The aim was to find which of 11 crystals of space group Pmmm has an effective electron mass of 0.25 mₑ to within 0.01 mₑ. Candidates were calculated one after another with VASP 6.6.1 at the r2SCAN level. The following table lists the candidates together with their band gap, taken from earlier calculations.

| candidate | band gap (eV) |
|---|---|
| ZrSiO4 | 1.951 |
| K3NaH4 | 3.341 |
| Cs3NaH4 | 2.045 |
| Hf2SiSnO8 | 2.647 |
| Cs2CdPbBr5Cl | 1.159 |
| SrCaAsCl | 0.456 |
| Rb3NaH4 | 2.828 |
| Hf2GeSnO8 | 2.629 |
| Cs2CdPbBr3Cl3 | 1.516 |
| Zr2SiGeO8 | 1.940 |
| YSc2InN4 | 1.075 |

Among crystals of space group Pmmm, a larger band gap has been found in earlier results to go mostly with a larger effective electron mass, and the selection was guided accordingly.

The first candidate was ZrSiO4, for which an effective electron mass of 0.70 mₑ was obtained. The result lay above the target. Accordingly, a candidate with a smaller band gap was selected, namely SrCaAsCl (0.456 eV), which gave 0.24 mₑ. With this value, the crystal sought was found, and no further candidates were examined.